Finding the pressure that gives GaAs (Pa-3) a chosen volume per atom

We seek the pressure at which GaAs (Pa-3) has a volume per atom of 19.7 Å³, to within 0.1 Å³. The answer comes from PBEsol calculations run in VASP 6.6.1. Calculations are available only at 0, 1, 2 and 4 GPa.

A first run at 0 GPa gives 20.8 Å³. Because pressure lowers the volume per atom, the search can respond to a value that is too high in a definite way. It continues with 2 GPa. That run gives 20.2 Å³. A linear estimate from the last two results points to about 3.7 GPa. The closest setting that can be used is 4 GPa. It yields 19.7 Å³. This result is within the tolerance. No further run is needed.